This section describes a search for the shear strain between [001] and [110] that brings the minimum direct gap of KTaO3 (cubic perovskite) to 5.268 eV, within 0.010 eV. All runs use DD-RSH-CAM in the unnamed code. All calculations were performed on structures that had been relaxed beforehand with r2SCAN. The set of admissible settings is restricted to 0, +1.8, +3.6 and +5.4 %.

Starting at 0 %, the value obtained is 5.332 eV.

At the extreme setting used first, the computed value is too high. The remaining settings lie on a single side, and +1.8 % is taken next. It gives 5.262 eV.

This value agrees with the target of 5.268 eV within the tolerance, so no further run is required.

Interpolation between the calculated points places the exact value of 5.268 eV at approximately +1.65 %.